CsReO4 (I4_1/amd): setting the density by pressure

The question is which pressure brings the density of CsReO4 (I4_1/amd) to 5.03 g/cm³, within 0.06 g/cm³. Calculations with PBEsol in GPAW 26.7.0 answer it. The available settings are 0, 2, 4, 6 and 8 GPa. No others can be run.

The first run, at 2 GPa, gives 5.48 g/cm³. The value so far is too high. It is known that pressure raises the density. This points to 0 GPa. The run there gave 5.01 g/cm³. This is close enough to 5.03 g/cm³. The search is complete.